Goal: an estimated Vickers hardness of 3.8 GPa, within 0.1 GPa. Candidates: 13 crystals of space group Pm that contain phosphorus. Method: PET-MAD-S 1.6 in UPET 0.3.1, one candidate per run.

Each candidate's bulk modulus has been calculated before. The values are listed below.

| candidate | bulk modulus (GPa) |
|---|---|
| Ga3In3Sb5P | 48 |
| Al2Ga3In2BP8 | 81 |
| Al2In2Sb2AsP | 55 |
| Al2Ga2P3N | 99 |
| AlIn5As5P | 59 |
| Al4In2As5P | 65 |
| Ga4Sb2AsP | 58 |
| In8Sb3P5 | 55 |
| AlGaIn2P4 | 72 |
| Ga6Sb3As2P | 57 |
| Ga2In2SbAs2P | 57 |
| In2AsP | 60 |
| Al5InAs5P | 67 |

We use a trend from earlier results. In crystals of space group Pm that contain phosphorus, the estimated Vickers hardness is mostly higher when the bulk modulus is higher.

The first candidate is Ga6Sb3As2P. Its estimated Vickers hardness comes out at 5.5 GPa. Too high. We move to a lower bulk modulus and pick Al2In2Sb2AsP, whose bulk modulus is 55 GPa. This gives 4.1 GPa. Above the target. Next candidate: Ga3In3Sb5P, with a lower bulk modulus of 48 GPa. Result: 3.8 GPa. The result is within the tolerance of the target. We have found the crystal.